**Search over biaxial strain in the (111) plane for a chosen band gap of KF (rock salt)**

The task is to find the biaxial strain in the (111) plane at which KF (rock salt) has a band gap of 6.53 eV, to within 0.02 eV. I use r2SCAN in Quantum ESPRESSO for the runs. The crystal structures used here had been relaxed beforehand with PBE. In this workflow I am limited to the settings 0, +1.2, +2.4 and +3.6 %.

The run at 0 % comes first and gives 6.58 eV. Because the first run, at the end of the range, gave a value that was too high, I could only move in one direction. I chose +1.2 % and obtained 6.50 eV. No setting meets the target. Settings 0 % and +1.2 % are neighbours, and 6.53 eV falls between their results, yet both miss by more than the tolerance. I report +1.2 % as the closest, at 6.50 eV, and note that linear interpolation puts the target near +0.7 %.